In this example we ask at which share of Te replaced by Se the formation energy of TiWTe4 (single layer) reaches −0.659 eV/atom, within 0.020 eV/atom. We answer the question with calculations using PBEsol in VASP. It should be kept in mind that runs are possible at 0, 25, 50, 75 and 100 % and at no other settings.

We begin at 50 % and obtain −0.505 eV/atom. The value is above the target, but one run alone does not show which way to move. A second run at 25 % yields −0.390 eV/atom. A straight line through the last two results reaches the target at about 83 %. The nearest available setting is 75 %, which gives −0.613 eV/atom. We moved the right way, but not far enough. The next run is therefore at 100 %, further on, and gives −0.725 eV/atom. At this stage we have tried the neighbouring settings 75 % and 100 %. The target of −0.659 eV/atom lies between their results, but neither falls within the tolerance, so the search stops here. The nearest result belongs to 75 % and equals −0.613 eV/atom. A linear estimate places the target at roughly 85 %.